The question is at which biaxial strain in the (001) plane the mean nearest-neighbour distance of SrF2 (fluorite) reaches 2.513 Å, within 0.001 Å. We answer it with PET-OMat-S+D3(BJ) calculations in UPET. Each run must use one of the settings -2.25, -1.5, -0.75 and 0 %. Other settings are not available.

The first run, at 0 %, gives 2.522 Å.

Known from physics: stretching a crystal usually moves its atoms apart. With the current value too high, the search moves to -0.75 % and obtains 2.514 Å. This lies within the tolerance around the target of 2.513 Å, so the search ends after two runs.